### Finding the right biaxial strain in the (100) plane for a target band gap in Ga6AsP5 (Pmm2)

At which biaxial strain in the (100) plane does the band gap of Ga6AsP5 (Pmm2) come to 1.82 eV, within 0.04 eV? I tried to answer this with HSE06@PBE calculations in GPAW 26.7.0. The atomic positions and cells had been relaxed with PBE before I ran these calculations. The settings available to me were limited to -0.8, 0, +0.8 and +1.6 %.

I started at 0 % and got 2.08 eV. Too high, but a single run does not show which way the value moves. A second run at +0.8 % gives 1.92 eV. The linear estimate from the last two runs is about +1.30 %. The nearest setting I can use is +1.6 %, which gives 1.74 eV. Here the search comes up empty. The results for +0.8 % and +1.6 %, two neighbouring settings, lie on either side of the target of 1.82 eV, but both fall outside the tolerance. +1.6 % is the closer, giving 1.74 eV, and a straight line between the two reaches the target near +1.24 %.